So we have 15 crystals that contain arsenic to pick from. Target minimum direct gap: 1.776 eV, tolerance 0.100 eV. Calculations are HSE06 in VASP 6.6.1, one crystal at a time. We didn't relax the structures in this step. They'd been relaxed with PBEsol before. First, the mean atomic mass. We already have it for all of them:

\begin{tabular}{lr}
\hline
candidate & mean atomic mass (u) \\
\hline
BaCa2As2 (Cmc2\_1) & 73 \\
Al3As2P (Imm2) & 44 \\
AsO2 (C2/c) & 36 \\
Mg2SiSnAs4 (I-4) & 62 \\
Al3As2P (I-4m2) & 44 \\
Ga3In3As4P2 (Cm) & 76 \\
Na3As2PI2 (Fmm2) & 63 \\
TaPb2AsO6 (Pmm2) & 77 \\
GaB2As3 (Imm2) & 53 \\
Ga6As5P (P3m1) & 69 \\
Li2MgPbAsPO8 (P3) & 34 \\
B2AsN (P-4m2) & 28 \\
Ga3SbAsP (P3m1) & 73 \\
AlInAsP (Pmm2) & 62 \\
Sr3BiAs (Pm-3m) & 109 \\
\hline
\end{tabular}

Here is a useful trend. Among crystals that contain arsenic, when the mean atomic mass is higher, the minimum direct gap is mostly smaller. Earlier results show this. We follow it.

First candidate: AlInAsP. Result: 1.905 eV.

Too high. So next we want a higher mean atomic mass. That's Na3As2PI2, at 63 u. It gives 1.762 eV.

Good. This is the crystal we wanted.